# SrLi2Ta2O7 (I4/mmm): the strain along [001] under uniaxial stress needed for a wanted effective hole mass

I search for the strain along [001] under uniaxial stress that brings the effective hole mass of SrLi2Ta2O7 (I4/mmm) to 1.64 mₑ ± 0.01 mₑ, calculating with PBE in VASP. Available settings: -1.5, 0, +1.5 and +3 %. Calculations at other settings are not possible.

Run one, at 0 %: 1.59 mₑ.

The value is below the target. To find the direction, I run a second point at +3 %, which gives 1.70 mₑ.

A linear estimate from the two latest runs gives about +1.4 %. The closest setting I can use is +1.5 %. It gives 1.64 mₑ.

This meets the target within the tolerance, which ends the search after three runs.